Calculations with PBEsol in VASP, done one candidate at a time, were used to find which of 12 crystals that contain indium has a formation energy of -0.65 eV/atom, within 0.07 eV/atom.

Each candidate already has a calculated volume per atom from earlier work. These are the values:

| candidate | volume per atom (Å³) |
|---|---|
| In3AuPd4 (P-6m2) | 18.10 |
| Al3In2N5 (R-3m) | 9.99 |
| Zn3In2Pt3 (Pmm2) | 16.14 |
| In4SbAsP2 (Cm) | 28.28 |
| InTlSb2 (P4/mmm) | 27.73 |
| GaIn3O6 (R3) | 11.94 |
| GaInN2 (P3m1) | 13.40 |
| La2GaInO6 (R-3) | 12.81 |
| In2B4P3N3 (Cm) | 11.69 |
| Ca3In2As4 (Pnnm) | 25.12 |
| Sc2Al2GaInN6 (P1) | 10.25 |
| In2PBr (Ima2) | 26.68 |

The choice is guided by earlier results for crystals that contain indium, where a larger volume per atom mostly came with a higher formation energy.

First candidate: In2B4P3N3, with a formation energy of -0.13 eV/atom.

Too high, so next a crystal with a smaller volume per atom: Al3In2N5 (9.99 Å³), which gives -0.65 eV/atom.

This crystal meets the target within the tolerance. Total: two runs.